The task is to determine at which biaxial strain in the (010) plane the in-plane stress of LuVIn (Fmm2) comes to 1.2 GPa within 0.2 GPa. Each run is a PBEsol calculation in the unnamed plane-wave code. We are restricted to the settings -1.5, -0.75, +0.75 and +1.5 %, and no other runs can be performed.

The first run, at −1.5 %, gives −2.7 GPa.

So far the value is too low. Since more stretching needs more tensile stress, the next setting should lie on the side that corrects this, and we therefore try −0.75 %, which gives −1.3 GPa.

A straight line through the last two runs reaches the target at about +0.59 %. The nearest available setting is +0.75 %, and it gives 1.2 GPa.

The result is within the tolerance of the target, so we stop here, having made three runs.